Selecting a crystal by electron affinity from films that contain sodium

The task is to find, among 9 films that contain sodium, one with an electron affinity of 2.554 eV within 0.200 eV. Candidates are calculated one by one with PBEsol+D3(BJ) in SIESTA 5.4.2. The crystal structures were relaxed with PBEsol beforehand.

From earlier calculations, the candidates have the following values of band gap:

```
candidate       crystal structure                     film  band gap (eV)
NaI(110)                        –  11 Å, Na at the surface          3.351
Na3Li2I5(110)                   –  11 Å, Li at the surface          3.245
Na3AlGeSe(010)               Ima2                   20.6 Å          0.503
NaAgO2(100)                  C2/m                    8.4 Å          0.502
NaAlO2(11-20)                R-3m                    5.7 Å          3.751
Rb2Na3I5(110)                   –  11 Å, Rb at the surface          3.698
NaInTe2(101)               I4/mcm                    5.4 Å          1.266
Na3Ag2I5(110)                   –  11 Å, Ag at the surface          1.851
Na2HF(110)                 P4/mmm                    9.4 Å          3.875
```

The search is guided by a trend seen in earlier results for films that contain sodium: where the band gap is larger, the electron affinity is mostly smaller.

Starting with Na3Ag2I5(110), the result is 4.325 eV.

Too high, so the search moves to a larger band gap. The choice is NaI(110), with 3.351 eV, which gives 2.031 eV.

The last two results, joined by a straight line, call for a band gap near 3.009 eV. Among those left, Na3Li2I5(110) (3.245 eV) is closest. It gives 2.578 eV.

This crystal meets the target of 2.554 eV within the tolerance and is the one that was looked for.